For 10 crystals of space group Pm that contain selenium, the question is which one reaches a band gap of 0.936 eV within 0.040 eV. One candidate after another is calculated with r2SCAN, using the unnamed code. The crystal structures were relaxed beforehand with rVV10.

Listed below is the mean atomic mass of each candidate, known before the search.

| candidate | mean atomic mass (u) |
|---|---|
| Ge4Sn4TeSe7 | 90.36 |
| Sn4Te3Se4S | 100.47 |
| HgSnTeSe | 131.47 |
| Ge3SnSe2S2 | 69.83 |
| CrMoSe6 | 77.72 |
| GeSnTeSe | 99.48 |
| Ge7SnSe7S | 75.75 |
| Ge3SnTeSe3 | 87.64 |
| Ge3SnSe3S | 75.70 |
| Mo4Te3Se4S | 92.88 |

Earlier results for crystals of space group Pm that contain selenium show that those with a higher mean atomic mass mostly have a smaller band gap, and this guides the choice. For the first candidate, CrMoSe6, the band gap comes out as 0.000 eV. The value is below the target. Moving to a lower mean atomic mass, the search turns to Ge3SnSe2S2 (69.83 u), which gives 1.187 eV. Joining the last two results by a straight line gives a mean atomic mass of roughly 71.50 u for the target. With a mean atomic mass of 75.70 u, Ge3SnSe3S is the closest of those left, and its result is 0.997 eV. According to a linear estimate from the last two results, the target corresponds to a mean atomic mass of about 77.58 u. The nearest remaining candidate is Ge7SnSe7S, at 75.75 u, which yields 0.924 eV. This crystal is therefore the one sought, and the search ends.